Which biaxial strain in the (0001) plane brings the density of YRu3Si2 (P6/mmm) to 8.06 g/cm³ within 0.01 g/cm³? PET-OMAD-S runs in UPET 0.3.1 decide it. Choice of setting is restricted to -3, -2, -1 and 0 %.

The first setting, 0 %, gives 7.92 g/cm³. The value is too low. Since stretching a crystal usually lowers its density, the next setting is -1 %, which gives 7.99 g/cm³. The last two points, joined by a straight line, give about -2.0 %. Closest available is -2 %, giving 8.06 g/cm³. This lies within tolerance. No further runs are needed.